# Which of the crystals of two elements meets a target maximum zone-centre phonon frequency without LO shift

The aim is to find, among 9 crystals of two elements, one with a maximum zone-centre phonon frequency without LO shift of 257 cm⁻¹, give or take 8 cm⁻¹. Candidates are calculated one by one with optB88-vdW in SIESTA 5.4.2.

From previous calculations, the mean nearest-neighbour distance of every candidate is known. The table lists them.

| candidate | structure | mean nearest-neighbour distance (Å) |
|---|---|---|
| NiPt3 | Cu3Au type | 2.748 |
| Al3Ag | Cu3Au type | 2.906 |
| HfC | rock salt | 2.325 |
| NaPb | P4/mmm | 3.433 |
| FePt | P4/mmm | 2.699 |
| AlNi | CsCl type | 2.515 |
| ZrZn2 | cubic Laves | 2.739 |
| SiTe2 | CdI2 type | 2.783 |
| NbN | WC type | 2.242 |

Among crystals of two elements, a larger mean nearest-neighbour distance has mostly gone with a lower maximum zone-centre phonon frequency without LO shift in earlier results. That is used here to pick candidates. We start with ZrZn2. Its maximum zone-centre phonon frequency without LO shift comes out at 313 cm⁻¹. Above target. Next is Al3Ag, chosen for its larger mean nearest-neighbour distance (2.906 Å), and it gives 252 cm⁻¹. With 252 cm⁻¹, the crystal Al3Ag meets the target. That took two runs in total.